Calculations with PBEsol, performed in VASP 6.6.1, were used to establish at which biaxial strain in the (001) plane the strain normal to the plane of Ba2SrTi3O9 (P4mm) came to 4.04 % within a tolerance of 0.30 %. Runs were possible only at the following settings: -2.4, -1.2, +1.2 and +2.4 %.

Starting at −1.2 %, the calculation gave a value of 1.65 %.

The current value was too low, and because a crystal that is stretched in a plane usually gets thinner across it, the search turned to the side this implied. At −2.4 % the result was 4.00 %.

This value satisfied the tolerance set for the target, and the search finished after two runs in total.